Which of 9 crystals of space group R-3m that contain nitrogen has a Young's modulus of 255 GPa, within 6 GPa? Calculations with MACE-MPA-0 in MACE, one candidate at a time, can find out. The table below lists the formation energy of each candidate, taken from earlier calculations.

```
candidate   formation energy (eV/atom)
Hf3Cr2N5                        -1.254
AlIn3N4                         -0.033
Zr3NbC2N2                       -1.260
HfTaNb2N4                       -1.183
ZrTi4N5                         -1.744
Sc2AlGa2N5                      -1.014
ZrCr4N5                         -0.642
ZrVN2                           -1.299
Sc4VN5                          -1.771
```

For crystals of space group R-3m that contain nitrogen, earlier calculations suggest that the Young's modulus is mostly lower when the formation energy is higher. The choice of candidates follows that trend.

The first candidate is Zr3NbC2N2, and its Young's modulus comes out as 395 GPa. Too high, then. Next is AlIn3N4, whose formation energy of -0.033 eV/atom is higher, and it yields 253 GPa. That matches the target of 255 GPa, so this crystal is the one sought.